This section seeks, among 12 point defects in crystals that contain tungsten, one whose change in volume per atom is 6.046 % within 0.300 %. Each candidate is calculated in turn with MACE-MPA-0+D3(BJ) in MACE 0.3.16.

From earlier calculations, the distance to the site's neighbours is available for every candidate. These values appear in the table that follows.

| candidate | crystal structure | defect | mean distance to neighbours (Å) |
|---|---|---|---|
| W4Te3Se5 | Cm | 10% P | 2.4010 |
| WMoSe4 | Pmma | S-doped, cell of 24 atoms | 2.4175 |
| W2TeSe3 | P3m1 | P-doped, cell of 24 atoms | 2.4162 |
| W4TeSe7 | Pm | 25% Bi | 2.9238 |
| WMoTe2Se2 | P3m1 | I-doped, cell of 36 atoms | 2.7294 |
| WS2 | P6_3/mmc | La-doped, cell of 24 atoms | 2.6912 |
| WMoTeS3 | P3m1 | 16.7% Cl | 2.5436 |
| WMoTe2S2 | P3m1 | 25% In | 3.2843 |
| WMoSeS3 | P3m1 | Fe-doped, cell of 24 atoms | 2.2909 |
| WSeS | P-6m2 | Bi-doped, cell of 24 atoms | 2.6923 |
| W3MoS8 | P-6m2 | P-doped, cell of 36 atoms | 2.4147 |
| W2Mo2Se3S5 | Cm | In-doped, cell of 24 atoms | 2.5986 |

Within point defects in crystals that contain tungsten, earlier results show that the change in volume per atom is mostly larger where the distance to the site's neighbours is larger. This tendency guides the selection. First, Bi-doped WSeS is calculated, giving a change in volume per atom of 4.362 %. Too low a result points to a larger distance to the site's neighbours, and W4TeSe7 with 25% Bi, at 2.9238 Å, is calculated next, yielding 5.951 %. The tolerance is satisfied, which identifies this crystal as the one the search was looking for.